# Screening crystals that contain lanthanum for a target minimum direct gap

Sought here is a crystal among 9 crystals that contain lanthanum with a minimum direct gap of 3.8 eV, within 0.2 eV. Values come from PBE in the unnamed code, one candidate at a time.

From earlier calculations, each candidate has a known mean nearest-neighbour distance:

```
candidate   structure  mean nearest-neighbour distance (Å)
La2YAl3O9       P-3m1                                2.041
La2SbClF2        P4mm                                2.754
LaOF             R-3m                                2.466
BaLiLaTeO6      F-43m                                2.139
La2BiClF2        P4mm                                2.767
LaTi2AuO6      P4/mmm                                2.106
NaLaHf2O6        Cmmm                                2.183
LaScAl2O6      P2_1/c                                1.876
LaSc2AlO6          R3                                2.032
```

Guiding the choice is a trend from earlier results for crystals that contain lanthanum: those with a larger mean nearest-neighbour distance mostly have a smaller minimum direct gap.

With LaTi2AuO6 as the starting point, the result is 1.7 eV. Since the result falls short of the target, LaScAl2O6 follows, with a smaller mean nearest-neighbour distance of 1.876 Å, and yields 3.9 eV. This is the crystal that was looked for. It meets 3.8 eV, and the search needed two runs.